Among 12 films with (10-10) faces, one is sought whose maximum atomic spin moment equals 3.3 μB to within 0.1 μB. Candidates are calculated one by one with LDA in SIESTA. The structures used here are those obtained by relaxation with PBE.

Earlier calculations provide the following density of states near the Fermi level for the candidates.

| candidate | crystal structure | film | DOS within 0.2 eV of the Fermi level (states/eV per atom) |
|---|---|---|---|
| CoAg(10-10) | R-3m | 6.3 Å | 1.295 |
| Fe2Si(10-10) | P-3m1 | 13.6 Å | 0.775 |
| FeTe(10-10) | NiAs type | 7.1 Å | 1.473 |
| MnFeTe2(10-10) | P-3m1 | 10.8 Å | 1.014 |
| MnTe(10-10) | NiAs type | 11.0 Å | 0.738 |
| CrSb(10-10) | NiAs type | 13.9 Å | 0.539 |
| Ti2Nb4C3(10-10) | – | 8 Å, Ti at the surface | 0.993 |
| FeNi(10-10) | R-3m | 3.6 Å | 1.244 |
| NiPd5(10-10) | P-3m1 | 9.6 Å | 2.026 |
| Ta4V2C3(10-10) | – | 8 Å, V at the surface | 0.833 |
| MnZnTe2(10-10) | P-3m1 | 14.2 Å | 0.428 |
| FeGe(10-10) | P6/mmm | 14.3 Å | 0.770 |

In earlier results for films with (10-10) faces, the density of states near the Fermi level and the maximum atomic spin moment mostly move in opposite directions: a higher density of states near the Fermi level comes with a smaller maximum atomic spin moment. The search uses this. For the first candidate, Ta4V2C3(10-10), the calculated maximum atomic spin moment is 1.2 μB. To raise the value, a candidate with a lower density of states near the Fermi level is taken: MnZnTe2(10-10), at 0.428 states/eV per atom. The result is 4.4 μB. A straight line through the last two results puts the target at a density of states near the Fermi level of about 0.567 states/eV per atom. Of the remaining candidates, CrSb(10-10) is nearest, with 0.539 states/eV per atom. It gives 3.3 μB. The result matches the target of 3.3 μB within the tolerance. This crystal is the one looked for.